Search over strain along [001] under uniaxial stress for a target volume per atom of La2Zr2O7 (Fd-3m)

The target was a volume per atom of 14.817 Å³, within 0.010 Å³, for La2Zr2O7 (Fd-3m), to be reached by choosing the strain along [001] under uniaxial stress. The calculations were done with PBE in CP2K. The settings open to the runs were limited to 0, +1.5, +3 and +4.5 %.

A first run was made at 0 %, giving 14.613 Å³.

At this point the result was too low. It is known that stretching a crystal usually gives it more volume, so the search moved to +3 %. This gave 14.810 Å³. The result matched the target of 14.817 Å³ within the tolerance, and no further runs were made.